## Finding the strain along [001] under uniaxial stress that gives Be4CdTe5 (I-4m2) a chosen minimum direct gap

M11-L calculations in VASP are used to find the strain along [001] under uniaxial stress at which the minimum direct gap of Be4CdTe5 (I-4m2) equals 2.47 eV to within 0.01 eV. The crystal structures used here had been relaxed beforehand with HSE06. Runs are available at -1.6, -0.8, 0, +0.8 and +1.6 % and at no other settings.

Starting at 0 %, we get a result of 2.52 eV. The value lies above the target. One point does not show the direction of change, so we try -1.6 % next and get 2.47 eV. The result is close enough to the target of 2.47 eV, and no further runs are needed.